For GeS (R3m), the share of Ge replaced by Sb giving a lattice parameter a of 3.625 Å, with a tolerance of 0.007 Å, was searched for. The calculations were carried out at the PBEsol level using VASP. For this search, computations are limited to the settings 0, 6.25, 12.5 and 25 %.

The search was started at 0 %. The result was 3.760 Å. A value above the target was obtained in the first run, which used a setting at one end of the range. The search is therefore continued on the one remaining side, with 12.5 %. The result is 3.737 Å. As the last step fell short in the correct direction, the next run was performed at 25 %. It gave 3.628 Å. The target is reached at 25 %, with 3.628 Å. The search was thus completed after three runs.